For SnSe (rock salt), the density depends on the strain along [001] under uniaxial stress. Runs with PBEsol in the unnamed code find the strain along [001] under uniaxial stress that gives 6.32 g/cm³, within 0.01 g/cm³. Only the settings -1.5, -0.75, 0, +0.75 and +1.5 % can be computed.

The first run, at 0 %, gives 6.25 g/cm³. The value so far is too low. Since stretching a crystal usually lowers its density, the next setting is −1.5 %. It gives 6.33 g/cm³. The target 6.32 g/cm³ is met within the tolerance. The search ends here. Exactly 6.32 g/cm³ lies at about −1.313 %, interpolated between the runs.